At which pressure does the lattice parameter b of BaSrZrHfO6 (Pmmm) come to 5.7620 Å, within 0.0050 Å? We answered this with LDA calculations in the unnamed plane-wave code. Only 0, 2.5, 5, 7.5 and 10 GPa are available as settings for the runs.

The first run, at 0 GPa, gives 5.8099 Å. It is known that pressure usually shortens the lattice parameters. The result so far was too high, so the next setting was 5 GPa. This gave 5.7591 Å. The search ends at 5 GPa, which gives 5.7591 Å. This took two runs. The exact value of 5.7620 Å corresponds to about 4.71 GPa, interpolated between the runs.